The aim here is to find the pressure at which Ni3Sn4 (C2/m) attains a volume per atom of 16.6 Å³, to within 0.1 Å³. The answer comes from calculations with PBEsol, run in VASP. Within this study, a crystal can be computed at 0, 5, 10, 15 and 20 GPa only.

An initial run is made at 0 GPa, and it gives 17.5 Å³. It is well established that pressure lowers the volume per atom. As the current result was too high, the setting 10 GPa was the sensible next choice, and it returned 16.2 Å³. A straight line through the previous two results meets the target at approximately 6.9 GPa. Running at the nearest available setting, 5 GPa, gives 16.8 Å³. No setting met the target. The results at 5 GPa and 10 GPa, which are neighbouring settings, bracket 16.6 Å³, yet neither lies within the tolerance. The closer of the two is 5 GPa, at 16.8 Å³, and a straight-line interpolation between them reaches the target near 6.7 GPa.